The minimum direct gap of Zn3HgS4 (Cm) should come to 1.996 eV (tolerance 0.040 eV). The thickness of a film with (010) faces is varied, and each setting is calculated with PBEsol+D3(BJ) in GPAW. Structures used here were first relaxed at the PBEsol level. We can set up runs at 3.9, 5.8, 7.7 and 9.6 Å and at no other setting.

At 9.6 Å the result is 1.815 eV. First run used the outermost setting, and the value was too low. That leaves settings on one side only. Next: 7.7 Å, which gives 2.000 eV. Target reached, and the search ends after two runs.